The task is to find the pressure at which the density of Mo2P3F3 (Cmmm) reaches 3.689 g/cm³, to within 0.010 g/cm³. Calculations with PET-MAD-S 1.6 in UPET 0.3.1 are used to answer it. Runs are limited to 0, 1.5, 3 and 6 GPa, and no intermediate settings are available.

The initial run was made at 0 GPa and gave 3.490 g/cm³. With the current result too low, the search moves to 3 GPa, because pressure raises the density. The new value is 3.594 g/cm³. A straight line through the last two runs reaches the target at about 5.7 GPa. The nearest available setting is 6 GPa, which gives 3.692 g/cm³. 6 GPa gives 3.692 g/cm³, which satisfies the target. In total, three runs were needed.

The following table summarises every run, in the sequence in which each was made.

| pressure (GPa) | density (g/cm³) |
|---|---|
| 0 | 3.490 |
| 3 | 3.594 |
| 6 | 3.692 |